The share of Se replaced by S is adjusted until the lattice parameter a of TaMoSe4 (single layer) lies within 0.002 Å of 3.292 Å. Each run uses MACE-MPA-0 as implemented in MACE 0.3.16. Runs could be carried out at 0, 25, 50, 75 and 100 % and at no other setting.

A first calculation is made at 100 %. It yields 3.287 Å. The first run was made at an extreme setting. Its result was too low. This left only the settings on one side as candidates. The next choice was 75 %, which gave 3.292 Å. This value is within the tolerance. The search ends after two runs.